## Finding a crystal with a set density among crystals of space group Cmmm that contain silicon

The task is to find which of 13 crystals of space group Cmmm that contain silicon has a density of 4.831 g/cm³, within 0.200 g/cm³. The density is calculated for one candidate at a time, with MACE-MPA-0 in MACE. Each candidate appears below with its known mean atomic mass.

```
candidate   mean atomic mass (u)
NbWSi4                        65
TaWSi4                        80
HfSi2SnO8                     40
NbSi3O8                       25
Hf3SiO8                       58
ZrSiGe2O8                     33
Co3PdSi8                      42
VWSi4                         58
TiSi2SnO8                     29
WSiGe                         95
Hf2SiSnO8                     53
HfSiGeSnO8                    44
Ni3PdSi8                      42
```

Within crystals of space group Cmmm that contain silicon, the density is mostly higher where the mean atomic mass is higher. This rule from earlier results directs the search. The first run is for ZrSiGe2O8. It gives 5.382 g/cm³. The result is too high. So the search turns to a lower mean atomic mass. The choice is TiSi2SnO8, at 29 u. Its result is 5.012 g/cm³. The result for TiSi2SnO8 is 5.012 g/cm³. This meets the target.